It is to be determined at which biaxial strain in the (10-10) plane the strain normal to the plane of WMoTe2S2 (P-6m2) is -0.461 %, with a tolerance of 0.050 %. rev-vdW-DF2 calculations in VASP 6.6.1 are used for this. Only the settings -1, -0.5, +0.5 and +1 % are available for the runs.

A first run was made at +0.5 %, giving -0.282 %. It is known that a crystal that is stretched in a plane usually gets thinner across it. As the current value is too high, +1 % is chosen for the next run, and a value of -0.427 % is obtained. The tolerance is met, so the search is ended here.